We seek the biaxial strain in the (0001) plane at which the mean nearest-neighbour distance of GaN (wurtzite) equals 1.9406 Å to within 0.0020 Å. The calculations use PBEsol as implemented in the unnamed code. Runs are limited to -2, -1, 0, +1 and +2 %, and no intermediate settings are available.

Starting at 0 %, we obtain 1.9457 Å. Physically, stretching a crystal usually moves its atoms apart. As the value so far is too high, the next run was made with -2 %, which yields 1.9227 Å.

The runs at -2 % and 0 % fall on either side of the target, so we continue at -1 %, between them, and find 1.9339 Å. None of the available settings gives a result within the tolerance of the target value. The target, 1.9406 Å, lies between the results for -1 % and 0 %, which are adjacent settings. The closest result is 1.9457 Å, for 0 %, and a straight line between the two results meets the target at about -0.4 %.

The table below gives the complete set of runs described here, in chronological order.

| strain (%) | mean nearest-neighbour distance (Å) |
|---|---|
| 0 | 1.9457 |
| -2 | 1.9227 |
| -1 | 1.9339 |